Matching a target electron affinity within films with (11-20) faces that contain selenium

Which of 13 films with (11-20) faces that contain selenium reaches an electron affinity of 3.4 eV within 0.1 eV? We answer this by calculating each candidate in turn with PBE0@PBE in GPAW. We take the crystal structures as relaxed with PBE and do not relax them again.

Each candidate already has a calculated band gap, shown in the table.

| candidate | crystal structure | film | band gap (eV) |
|---|---|---|---|
| SnPbTeSe(11-20) | R3m | 8.9 Å | 1.90 |
| NaLaSeO(11-20) | R3m | 16.0 Å | 3.25 |
| Pb2SeS(11-20) | R-3m | 10.8 Å | 1.24 |
| ZnCdSe2(11-20) | P3m1 | 8.4 Å | 3.24 |
| Cd2TeSe(11-20) | P3m1 | 9.1 Å | 2.82 |
| Mg3TeSeS(11-20) | P3m1 | 8.6 Å | 3.77 |
| MgZnSe2(11-20) | P3m1 | 6.2 Å | 4.10 |
| Zn3TeSeS(11-20) | P3m1 | 8.2 Å | 3.33 |
| CdPbSeS(11-20) | R3m | 4.2 Å | 3.41 |
| SnPbSeS(11-20) | R3m | 4.3 Å | 2.63 |
| Zn3CdSe2S2(11-20) | P3m1 | 10.0 Å | 3.31 |
| MgPbSeS(11-20) | R3m | 8.1 Å | 3.33 |
| MgZnSeS(11-20) | P3m1 | 12.1 Å | 4.05 |

The search draws on earlier results for films with (11-20) faces that contain selenium, in which the electron affinity is mostly smaller where the band gap is larger.

Our first calculation, on Pb2SeS(11-20), returns 3.9 eV.

Too high. The next candidate, SnPbTeSe(11-20), has a larger band gap (1.90 eV) and yields 3.4 eV.

This crystal meets 3.4 eV, and the search concludes.